# Screening crystals of space group P6_3/mmc that contain carbon by mean nearest-neighbour distance

Among 13 crystals of space group P6_3/mmc that contain carbon, we look for a crystal whose mean nearest-neighbour distance equals 2.06 Å within 0.03 Å. Each candidate is calculated in turn with MACE-MPA-0 in MACE. We list the known mean atomic mass of all candidates below.

```
candidate	mean atomic mass (u)
Ti2CS	35
Ti2Al3C4	25
Cr2GaC	46
LaC6	30
Nb2CS	57
Hf2Al3C4	54
Zr2Al3C4	35
Sc3GeC2	39
Cr2GeC	47
Ti4Al3C6	26
Mo2GeC	69
NbMnC2	43
CaCN2	20
```

Among crystals of space group P6_3/mmc that contain carbon, a higher mean atomic mass mostly goes with a larger mean nearest-neighbour distance in earlier results. We use this trend to choose the next candidate.

1. The search begins with Mo2GeC, which yields 2.26 Å.
2. The value exceeds the target, and we choose Nb2CS, whose mean atomic mass is lower at 57 u. It gives 2.32 Å.
3. With Nb2CS, the result moves the wrong way, against the rule of thumb. This means mean atomic mass does not account for everything, and we go on with the search. Since the result is too high, the next candidate has a lower mean atomic mass. For NbMnC2 (43 u), we obtain 2.10 Å.
4. The last two results place the target at a mean atomic mass of about 40 u on a straight line. Nearest among the remaining crystals is Sc3GeC2 (39 u), which gave 2.38 Å.
5. Here Sc3GeC2 breaks the expected trend, ending further from the target, and mean atomic mass therefore cannot decide alone. The search continues. Being above the target, this points to a crystal with a lower mean atomic mass, and Ti2Al3C4, at 25 u, yields 2.04 Å.

With this result, the search finds the crystal that matches the target of 2.06 Å.